At which pressure does the lattice parameter c of NaN3 (C2/m) reach 5.02 Å, within 0.01 Å? We answer this with calculations using rev-vdW-DF2 in CP2K 2026.2. The calculations can be done only at 0, 1.5, 3, 4.5 and 6 GPa.

The first setting tried is 0 GPa. It yields 5.22 Å.

The last result was too high. The next step follows from the fact that pressure usually shortens the lattice parameters. We therefore try 1.5 GPa. The run gives 5.09 Å.

By a straight line through the last two points, the target lies at about 2.3 GPa. We run at 3 GPa, the nearest setting. This gives 5.02 Å.

The tolerance is met. The search took three runs in total.